**Finding the share of Mn replaced by Re at which Mn2Al (I4/mmm) reaches a target lattice parameter b**

This section asks which share of Mn replaced by Re gives Mn2Al (I4/mmm) a lattice parameter b of 4.002 Å, within 0.010 Å, and answers it with r2SCAN calculations in the unnamed code. Calculations can be done at 0, 25, 50, 75 and 100 % and at no other setting.

The search begins at 0 %, with a result of 3.925 Å. A value that is too low at the outermost setting leaves a single direction open. The search therefore continues with 25 % and obtains 4.007 Å. This is within the tolerance, and the search ends.